# Selecting from crystals of the CsCl type by lattice parameter a

Among 9 crystals of the CsCl type, we look for one with a lattice parameter a of 2.979 Å, within 0.020 Å. The lattice parameter a is calculated with r2SCAN+rVV10 in the unnamed plane-wave code for one candidate after another. The following table gives the mean atomic mass of all candidates, known before the search begins.

| candidate | mean atomic mass (u) |
|---|---|
| CuPd | 85 |
| ZrPt | 143 |
| HfPt | 187 |
| LiAg | 57 |
| FeNi | 57 |
| BeNi | 34 |
| TiPt | 121 |
| LaAg | 123 |
| TiCo | 53 |

We let earlier results for crystals of the CsCl type guide the choice. In those, a higher mean atomic mass mostly came with a larger lattice parameter a.

Starting with ZrPt, we obtain 3.331 Å. Too high, then, and so the next candidate should have a lower mean atomic mass. We take CuPd (85 u) and find 2.966 Å. That is close enough to the target of 2.979 Å, so this crystal is our answer.